We look for the biaxial strain in the (10-10) plane that brings the strain normal to the plane of TaMoN2 (P-3m1) to −0.611 % (tolerance 0.100 %), calculating with PET-OMAD-S in UPET 0.3.1. The choice is limited to -1.6, -0.8, +0.8 and +1.6 %. Settings in between can't be run.

The search begins at −1.6 %, with a result of 1.387 %. We are too high at the moment. Since a crystal that is stretched in a plane usually gets thinner across it, −0.8 % is the sensible next step. It comes out at 0.664 %. Drawing a straight line through the last two results gives roughly +0.61 %. The nearest setting we can use is +0.8 %, and it gives −0.608 %. That matches −0.611 % within the tolerance, so no more runs are needed.

The table below lists every run so far, earliest first.

| strain (%) | normal strain (%) |
|---|---|
| −1.6 | 1.387 |
| −0.8 | 0.664 |
| 0.8 | −0.608 |